This search runs through 14 crystals of two elements to find a maximum zone-centre phonon frequency without LO shift of 272.0 cm⁻¹, allowing 10.0 cm⁻¹. Calculations with PBEsol in GPAW 26.7.0 are done for one crystal at a time.

The volume per atom of each candidate is known from earlier calculations and is listed below.

```json
[
  {"candidate": "IrSi (P2_13)", "volume per atom (Å³)": 13.222},
  {"candidate": "Sc2Te3 (C2/c)", "volume per atom (Å³)": 25.015},
  {"candidate": "SrSi2 (CdI2 type)", "volume per atom (Å³)": 22.860},
  {"candidate": "GeSn (wurtzite)", "volume per atom (Å³)": 28.440},
  {"candidate": "SrSe (rock salt)", "volume per atom (Å³)": 29.907},
  {"candidate": "Mg2Pb (antifluorite)", "volume per atom (Å³)": 26.415},
  {"candidate": "BaCl2 (fluorite)", "volume per atom (Å³)": 31.692},
  {"candidate": "MoGe2 (I4/mmm)", "volume per atom (Å³)": 14.835},
  {"candidate": "SrAl2 (cubic Laves)", "volume per atom (Å³)": 23.080},
  {"candidate": "HfRu (CsCl type)", "volume per atom (Å³)": 16.543},
  {"candidate": "HfGe (rock salt)", "volume per atom (Å³)": 19.459},
  {"candidate": "SnO2 (rutile)", "volume per atom (Å³)": 12.115},
  {"candidate": "YZn (CsCl type)", "volume per atom (Å³)": 21.779},
  {"candidate": "Fe2Si (P-3m1)", "volume per atom (Å³)": 10.546}
]
```

The choice is guided by earlier results for crystals of two elements. In these, a larger volume per atom mostly accompanies a lower maximum zone-centre phonon frequency without LO shift.

The search starts with HfGe, which gives 228.7 cm⁻¹. This is too low, so a crystal with a smaller volume per atom is next: HfRu, with 16.543 Å³. It gives 171.7 cm⁻¹. The result for HfRu moved away from the target, against the rule of thumb. The volume per atom is evidently not all that counts. The search continues. Since the value is too low, the search moves to a smaller volume per atom. SnO2, with 12.115 Å³, gives 736.7 cm⁻¹. A straight line through the two most recent points reaches the target at a volume per atom of roughly 15.757 Å³. The nearest candidate left is MoGe2, at 14.835 Å³, and its result is 267.5 cm⁻¹. This is the crystal sought. The search ends after four runs.